The task is to find, among 8 crystals that contain caesium, a crystal whose effective hole mass is 1.1 mₑ to within 0.1 mₑ. Each candidate is calculated separately using GPAW 26.7.0 with r2SCAN.

Earlier calculations already provide the band gap of each candidate. I list these values here.

\begin{tabular}{lrr}
\hline
candidate & structure & band gap (eV) \\
\hline
CsSnIBr2 & P4/mmm & 0.448 \\
Cs2O & R-3m & 1.315 \\
CsTlBr3 & Fm-3m & 0.578 \\
CsSnP & P6\_3mc & 0.828 \\
CsGeF3 & R3c & 4.729 \\
CsBaH3 & cubic perovskite & 2.546 \\
CsPbI3 & cubic perovskite & 1.676 \\
CsK3Ti2Ag4Te8 & Amm2 & 1.069 \\
\hline
\end{tabular}

I used a trend from earlier results for crystals that contain caesium. Those with a larger band gap mostly also have a larger effective hole mass. First I calculated CsPbI3, and the effective hole mass is 0.1 mₑ. The value is too low. So the next pick is CsGeF3, whose band gap is larger, at 4.729 eV. It gives 1.3 mₑ. The value is above the target. I therefore chose CsBaH3, with its smaller band gap of 2.546 eV, and got 0.8 mₑ. After three runs, I have not found the crystal I was looking for. From the results so far and the rule behind the search, it should have a band gap between 2.546 eV and 4.729 eV, but none of the candidates I have not yet tried falls in that range. The closest result was that of CsGeF3, at 1.3 mₑ.